### Tuning the mean nearest-neighbour distance of In4SbAsP2 (R3m) by biaxial strain in the (0001) plane

The task is to find the biaxial strain in the (0001) plane at which In4SbAsP2 (R3m) has a mean nearest-neighbour distance of 2.6081 Å, within 0.0008 Å. The runs use PET-MAD-S 1.6 in UPET. Only the following settings are available: -0.8, 0, +0.8 and +1.6 %.

At +0.8 %, the first run gives 2.6098 Å. Because stretching a crystal usually moves its atoms apart and the current value is too high, the next setting to try is 0 %. This yields 2.6059 Å. Neighbouring settings 0 % and +0.8 % bracket the target 2.6081 Å. Both results miss the tolerance. So no available setting works. The nearest result belongs to +0.8 %: 2.6098 Å. Interpolating linearly gives about +0.45 %.